The aim is to find the share of Se replaced by S at which Bi2Sb2Te3Se3 (single layer) has a mean nearest-neighbour distance of 2.842 Å to within 0.004 Å. Each run is a PBE calculation in the unnamed code. No settings other than 0, 33.3, 66.7 and 100 % can be run.

A first calculation at 33.3 % returns 2.876 Å. The result is above the target. A run at 100 % shows which way to move, giving 2.828 Å. A straight line through the two latest results crosses the target at roughly 81 %. With 66.7 % as the nearest available setting, the run gives 2.839 Å. With 2.839 Å at 66.7 %, the target of 2.842 Å is reached in three runs.

All runs described above are listed below in the order they were made.

| share replaced (%) | mean nearest-neighbour distance (Å) |
|---|---|
| 33.3 | 2.876 |
| 100 | 2.828 |
| 66.7 | 2.839 |